The task is to find the pressure that gives WSeS (R3m) a volume per atom of 18.04 Å³, to within 0.05 Å³. The runs use PET-MAD-S 1.6+D3(BJ) in UPET. Calculations are available only at the following settings: 0, 1, 2 and 3 GPa.

A first calculation at 1 GPa yields 18.67 Å³. The value so far is too high. Since pressure lowers the volume per atom, the next run moves to 2 GPa, which gives 18.34 Å³.

A straight line through the last two runs reaches the target at about 2.9 GPa. The nearest available setting is 3 GPa, which gives 18.06 Å³. The search is complete, since the result now meets the target of 18.04 Å³ within the tolerance. It used three runs.